The pressure is adjusted until the density of Y2Ti2S2O5 (I4/mmm) lies within 0.02 g/cm³ of 4.66 g/cm³. Each run uses PBEsol as implemented in VASP. The available runs cover the settings 0, 4, 8 and 12 GPa. No other setting can be run.

Starting at 0 GPa, the calculation returns 4.33 g/cm³. The value obtained so far was too low. It is known that pressure raises the density. The next run therefore used 4 GPa, on the side this points to. It gave 4.45 g/cm³.

Drawing a straight line through the last two points places the target near 11.0 GPa. At 12 GPa, the nearest setting, the result is 4.65 g/cm³. With this result, the target of 4.66 g/cm³ is met within the tolerance. The search is complete.

The runs described above are summarised below in chronological order.

```
pressure (GPa),density (g/cm³)
0,4.33
4,4.45
12,4.65
```